There are 12 crystals that contain magnesium to choose from. We look for one with a band gap of 2.87 eV, within 0.10 eV. The band gap is calculated with WC in FLEUR, one candidate at a time. Structure relaxation was done separately, with r2SCAN.

The mean atomic mass is already known for each candidate. The table lists it.

<table>
<tr><th>candidate</th><th>structure</th><th>mean atomic mass (u)</th></tr>
<tr><td>MgGeO3</td><td>Cmcm</td><td>29.0</td></tr>
<tr><td>MgZn2O3</td><td>P6_3mc</td><td>33.8</td></tr>
<tr><td>Mg6ZnCdO8</td><td>P2/m</td><td>28.2</td></tr>
<tr><td>MgZrO3</td><td>Cm</td><td>32.7</td></tr>
<tr><td>Mg2PBr</td><td>P-6m2</td><td>39.9</td></tr>
<tr><td>Ba3MgNb2O9</td><td>P-3m1</td><td>51.1</td></tr>
<tr><td>MgZn3O4</td><td>Cm</td><td>35.6</td></tr>
<tr><td>MgSiAsP</td><td>I2_12_12_1</td><td>39.6</td></tr>
<tr><td>BaMgGe</td><td>P4/nmm</td><td>78.1</td></tr>
<tr><td>MgCd3O4</td><td>Cmmm</td><td>53.2</td></tr>
<tr><td>Y3MgO</td><td>Pm-3m</td><td>61.4</td></tr>
<tr><td>Mg3Ag2P2S</td><td>P4/mmm</td><td>47.8</td></tr>
</table>

We know something about crystals that contain magnesium from earlier results. When their mean atomic mass rises, their band gap mostly falls. So a candidate with a higher mean atomic mass likely has a smaller band gap.

The first calculation is for MgCd3O4. It gives 0.00 eV. This is too low. So we pick a crystal with a lower mean atomic mass: MgGeO3, with 29.0 u. It gives 2.90 eV. This is the crystal we were looking for. The search stops here.